The question is at which biaxial strain in the (11-20) plane the strain normal to the plane of Si3Ge4Sn (P3m1) equals -0.43 %, to within 0.05 %. It is answered by PET-OMat-S calculations carried out in UPET 0.3.1. Runs are available only at the following settings: -1, -0.5, +0.5 and +1 %.

First run: setting +0.5 %, result -0.23 %. Because a crystal that is stretched in a plane usually gets thinner across it, and the value obtained so far is too high, the search moves to +1 %. This run gives -0.46 %. The search is terminated: the tolerance is satisfied after two runs.